For ScN (rock salt), the share of Sc replaced by Al is sought that brings the maximum zone-centre vibration frequency to 546.61 cm⁻¹, within 9.00 cm⁻¹, using LDA calculations in VASP. Only the settings 0, 25, 50, 75 and 100 % can be computed.

At 50 %, the first run yields 647.21 cm⁻¹. The value lies above the target. With one point the direction is unknown, so a second run follows at 75 %, giving 722.07 cm⁻¹.

The linear estimate from the last two runs is about 16 %. The closest setting available is 25 %, which gives 572.40 cm⁻¹. Still short of the target after a step in the right direction. Going on to 0 % gives 544.77 cm⁻¹. The result lies close enough to 546.61 cm⁻¹, within the tolerance, and the search is complete.